### Finding the strain along [111] under uniaxial stress that gives CsPbBr3 (cubic perovskite) the uniaxial stress I want

To find the strain along [111] under uniaxial stress at which CsPbBr3 (cubic perovskite) has a uniaxial stress of −0.085 GPa (within 0.020 GPa), I ran a series of MACE-MPA-0 calculations with MACE. Keep in mind that the available settings are limited to -1.6, -0.8, +0.8 and +1.6 %.

The search begins at +1.6 %, which gives 0.186 GPa. Because more stretching needs more tensile stress, a result that is too high points toward +0.8 %. Running that setting gives 0.095 GPa. From a straight line through the last two runs, the target should be met at around −0.78 %. The closest setting is −0.8 %, and it gives −0.097 GPa. That falls within the tolerance, so no further runs are needed.